# Formation energy across crystals of space group P-6m2: locating a wanted value

Our target is a formation energy of -1.1059 eV/atom, with a tolerance of 0.0700 eV/atom, somewhere among 14 crystals of space group P-6m2. We calculate the candidates one by one with SevenNet-l3i5 in SevenNet. For each candidate, the mean nearest-neighbour distance is already available from earlier calculations. The values are as follows.

| candidate | mean nearest-neighbour distance (Å) |
|---|---|
| Na2LiNbO4 | 2.0687 |
| NaAl2CuO4 | 1.9277 |
| TaNb2N3 | 2.2187 |
| AgAu2Sb | 2.9294 |
| Zr2Ta3NbN6 | 2.2172 |
| Ba2TlPCl2 | 3.2895 |
| Al4Ag | 2.8165 |
| ZnGa2PbO6 | 2.0587 |
| Mg14AlSb | 3.1276 |
| Al2Co3Rh3 | 2.5970 |
| Ni4GeSn | 2.4368 |
| TaVCo6 | 2.4773 |
| TaNbCo6 | 2.4861 |
| Pd4GeSn | 2.6610 |

Earlier results for crystals of space group P-6m2 show that those with a larger mean nearest-neighbour distance mostly have a higher formation energy. This guides which candidate to try next.

1. First up is Ni4GeSn, with a result of -0.1958 eV/atom.
2. Too high, so we choose a smaller mean nearest-neighbour distance. The next candidate is NaAl2CuO4 (1.9277 Å), which gives -2.1699 eV/atom.
3. Drawing a straight line through the last two results, we expect the target near a mean nearest-neighbour distance of 2.2021 Å. The closest remaining candidate is Zr2Ta3NbN6 at 2.2172 Å, which gives -1.3113 eV/atom.
4. Fitting a straight line to the last two results places the target at a mean nearest-neighbour distance of about 2.2865 Å. TaNb2N3, at 2.2187 Å, is the closest of those left, and its result is -1.0895 eV/atom.

That settles it after four runs: this crystal is the one we were looking for.